# Finding the share of K replaced by Cs that gives KI (rock salt) a wanted lattice parameter a

At which share of K replaced by Cs does the lattice parameter a of KI (rock salt) reach 7.65 Å, within 0.03 Å? This is answered with PBEsol calculations in VASP. Only the following settings can be run: 0, 25, 50, 75 and 100 %.

The first run, at 25 %, gives 7.23 Å. Too low. One run alone does not tell which way to move, so a second run follows at 0 %, giving 7.01 Å. A straight line through the last two runs reaches the target at about 73 %. The nearest available setting is 75 %, which gives 7.53 Å. The linear estimate from the last two runs is about 92 %. The nearest setting that can be used is 100 %. It gives 7.65 Å. That is close enough to the target 7.65 Å, and the search ends after four runs.